Crystals of space group P-3m1 screened by elastic constant C13

The task is to find, among 12 crystals of space group P-3m1, one with an elastic constant C13 of 175.58 GPa, within 8.00 GPa. Candidates are calculated one after another with PET-OMAD-S in UPET. From earlier calculations we already know the volume per atom of every candidate, as the following table shows.

```
candidate,volume per atom (Å³)
LaIn2N3,14.2
Sr2CaBi2,37.4
CaMg2SbAs,25.3
TaMo3N4,10.0
HfMoC2,11.5
CuAuSb2,20.9
Zr2TaC2N,11.8
GePb2Se3,26.0
Ti3WN4,9.6
Pb3Te2S,30.7
Al2InPt,20.1
TaNb2C3,11.0
```

Earlier results for crystals of space group P-3m1 show that those with a larger volume per atom mostly have a lower elastic constant C13, and we use this to guide the choice.

We start with Sr2CaBi2, which gives 20.12 GPa. The result lies below the target, so we pick Al2InPt, whose volume per atom of 20.1 Å³ is smaller. Its result is 49.80 GPa. The result is too low. Going to a smaller volume per atom leads us to Ti3WN4 (volume per atom 9.6 Å³), with a result of 168.33 GPa. This crystal meets the target within the tolerance, and no further candidates need to be checked.